### Determination of the share of P replaced by As that yields a prescribed band gap in GaP (zinc blende)

For GaP (zinc blende), the share of P replaced by As giving a band gap of 2.22 eV within 0.05 eV is searched for, using HSE06@PBE as implemented in GPAW. The crystal structures had previously been relaxed with PBEsol. The settings considered here are restricted to 0, 25, 50, 75 and 100 %.

A first calculation at 25 % gives 1.91 eV. The result falls short of the target. A second run, at 75 %, is needed to establish the direction, and it gives 1.59 eV.

As the last step led away from the target, the setting is moved the other way, to 0 %, resulting in 2.22 eV. With this value, the target of 2.22 eV is met within the tolerance, so the search was ended after three runs.

For reference, the runs discussed above are collected in the table below in the sequence in which they were carried out.

| share replaced (%) | band gap (eV) |
|---|---|
| 25 | 1.91 |
| 75 | 1.59 |
| 0 | 2.22 |